The aim is to find which of 11 films with (11-20) faces has an electron affinity of 4.508 eV, to within 0.050 eV. The electron affinity is calculated for one candidate at a time with PBE in CP2K 2026.2. All structures used here had previously been relaxed with PBEsol.

The band gap of each candidate, known from earlier calculations, is listed below.

```json
[
  {"candidate": "Mg4SiGe(11-20)", "crystal structure": "R-3m", "film": "4.5 Å", "band gap (eV)": 0.45},
  {"candidate": "GaInSbAs(11-20)", "crystal structure": "R3m", "film": "4.3 Å", "band gap (eV)": 1.25},
  {"candidate": "In2SbP(11-20)", "crystal structure": "R3m", "film": "8.8 Å", "band gap (eV)": 0.95},
  {"candidate": "ScInSe3(11-20)", "crystal structure": "P6_3/mmc", "film": "4.3 Å", "band gap (eV)": 1.48},
  {"candidate": "La3YO6(11-20)", "crystal structure": "P3m1", "film": "7.7 Å", "band gap (eV)": 2.83},
  {"candidate": "Zn4CdSe5(11-20)", "crystal structure": "R3m", "film": "6.1 Å", "band gap (eV)": 1.94},
  {"candidate": "LiBiO3(11-20)", "crystal structure": "R-3c", "film": "5.4 Å", "band gap (eV)": 0.51},
  {"candidate": "SiGe2(11-20)", "crystal structure": "P3m1", "film": "5.9 Å, H-capped", "band gap (eV)": 1.50},
  {"candidate": "In3SbAsP(11-20)", "crystal structure": "P3m1", "film": "4.4 Å", "band gap (eV)": 1.50},
  {"candidate": "Ga2AsP(11-20)", "crystal structure": "P3m1", "film": "5.9 Å", "band gap (eV)": 0.91},
  {"candidate": "MgGeN2(11-20)", "crystal structure": "P3m1", "film": "9.6 Å", "band gap (eV)": 0.75}
]
```

The choice is guided by earlier results for films with (11-20) faces: in these, the electron affinity is mostly smaller where the band gap is larger.

The first calculation, for La3YO6(11-20), gives an electron affinity of 1.157 eV. This is too low, so a crystal with a smaller band gap is tried next: In2SbP(11-20), whose band gap is 0.95 eV. It gives 3.887 eV. A linear estimate from the last two results points to a band gap of roughly 0.52 eV. The closest remaining candidate is LiBiO3(11-20), at 0.51 eV, which gives 6.653 eV. Drawing a straight line through the two latest results gives a band gap of about 0.85 eV. Ga2AsP(11-20), with 0.91 eV, is the nearest of those remaining and gives 4.529 eV. This is the crystal being sought, so the search ends here.